For GaAl3N4 (Pm), the biaxial strain in the (001) plane was sought at which the minimum direct gap equalled 3.29 eV to within 0.02 eV. The minimum direct gap was calculated with PBEsol using VASP. The calculations were restricted to 0, +0.75, +1.5 and +2.25 %, and no other settings were available.

A first calculation was carried out at 0 % and gave 3.50 eV. Because the opening run sat at an extreme of the range and its result exceeded the target, the search continued from the one side left open. Setting +1.5 % was tried next and yielded 3.29 eV. This value satisfied the tolerance set for the target, and the search finished after two runs in total.